At which strain along [110] under uniaxial stress does the volume per atom of GaInAs2 (P-4m2) reach 26.910 Å³, within 0.020 Å³? We answer this with PBE calculations in GPAW. For this question, the workflow performs runs at -1.5, 0, +1.5 and +3 % and at no intermediate setting.

At 0 %, the first calculation yields 26.630 Å³.
The value so far is too low. Since stretching a crystal usually gives it more volume, the search moves to +3 %, which gives 26.916 Å³.
This lies within the tolerance of the target, so the search ends here.